**Tuning the lattice parameter a of Ga3Sb3As4P2 (Cm) by varying the share of Ga replaced by Al**

The question is at which share of Ga replaced by Al the lattice parameter a of Ga3Sb3As4P2 (Cm) reaches 15.524 Å, within 0.002 Å. I answered it with rev-vdW-DF2 calculations in VASP. The set of possible settings is fixed: 0, 33.3, 66.7 and 100 %.

I started at 0 %, which gives 15.517 Å.
The opening run was at the limit of the settings and gave too low a value. All other settings are therefore on the same side, and 33.3 % came next. It returned 15.529 Å.
Neither 0 % nor 33.3 % gets within the tolerance of the target value 15.524 Å, although the target lies between their results and no setting lies between them. 33.3 % is nearer, at 15.529 Å. Linear interpolation between the two gives about 19 %.